### The thickness of a film with (11-20) faces that gives TaCu (R-3m) a chosen work function

For TaCu (R-3m), the aim is to locate the thickness of a film with (11-20) faces at which the work function equals 3.58 eV within 0.01 eV. The runs below were done with RPBE in VASP. The crystal structures used here had been relaxed beforehand with PBEsol. Calculations for this entry are available only at 5.5, 6.9, 8.3 and 9.7 Å.

The opening run is made at 6.9 Å and comes out at 3.52 eV. This is too low, and since a single run does not show which way to go, a second one is made at 5.5 Å, giving 3.48 eV.

That moved away from the target. Going to the other side, to 8.3 Å, gives 3.55 eV. Since the target has not yet been reached, the search continues in the same direction to 9.7 Å, where the result is 3.58 eV. This meets the target of 3.58 eV within the tolerance, and the search is complete.